**The biaxial strain in the (001) plane at which Pd (fcc) reaches a given Fermi velocity**

At what biaxial strain in the (001) plane does the Fermi velocity of Pd (fcc) come to 2.98 ×10⁵ m/s, within 0.01 ×10⁵ m/s? This is answered by calculations with r2SCAN, carried out in VASP 6.6.1. The data set contains runs for -3, -2, -1 and 0 %, and for no other settings.

Starting at 0 %, the calculation gives 2.91 ×10⁵ m/s. The first run used a setting at one end of the available range, and its value came out too low. Only settings on one side of it remain, so the next run uses −1 %. It gives 2.94 ×10⁵ m/s.

Drawing a straight line through the last two results puts the target near −2.3 %. The closest setting that can be used is −2 %, and it gives 2.98 ×10⁵ m/s. That lies close enough to the target of 2.98 ×10⁵ m/s, so no further runs are needed.